### Tuning the minimum direct gap of GaInS2 (single layer) by means of the biaxial strain in its plane

Target: a minimum direct gap of 2.258 eV for GaInS2 (single layer), within 0.006 eV. The setting varied is biaxial strain in its plane, and each run is carried out with PBEsol in Quantum ESPRESSO 7.5. Calculations can be carried out only at -1, -0.5, 0, +0.5 and +1 %, so any answer is restricted to these settings.

The first run, at +1 %, gives 1.945 eV. With the first run at the limit of the range giving too low a value, the remaining settings all lie on one side of it. Of these, 0 % is taken next. The result is 2.143 eV.

Drawing a straight line through the two most recent points suggests about -0.58 %. The closest setting that can be used is -0.5 %, yielding 2.241 eV. Since the value has moved towards the target but not reached it, -1 % is tried next, with a result of 2.255 eV. With this value inside the tolerance, the workflow finishes.

The table below lists every run described above, in the order in which it was carried out.

```
strain (%)  minimum direct gap (eV)
1                             1.945
0                             2.143
-0.5                          2.241
-1                            2.255
```